We determine the thickness of a film with (110) faces for which the band gap of InP (zinc blende) comes to 1.595 eV, within 0.050 eV, by a sequence of calculations with HSE06@PBE in GPAW. The crystal structures had previously been relaxed with PBE. At settings other than 4.2, 8.4, 12.6 and 16.8 Å, no runs could be done.

The calculation at 4.2 Å serves as a starting point and gives 2.459 eV.
Since the search began at an end of the range and the result there is too high, only one side of the range is left to examine. The calculation at 8.4 Å gives 1.792 eV.
Since the result moved toward the target without reaching it, the next run is made further on, at 16.8 Å. It yields 1.448 eV.
Between 8.4 Å and 16.8 Å the result passes the target. A run at the intermediate setting 12.6 Å gives 1.570 eV.
With this value the tolerance is met, and the search is complete.

All runs of this section are collected in the following table in chronological order.

<table>
<tr><th>thickness (Å)</th><th>band gap (eV)</th></tr>
<tr><td>4.2</td><td>2.459</td></tr>
<tr><td>8.4</td><td>1.792</td></tr>
<tr><td>16.8</td><td>1.448</td></tr>
<tr><td>12.6</td><td>1.570</td></tr>
</table>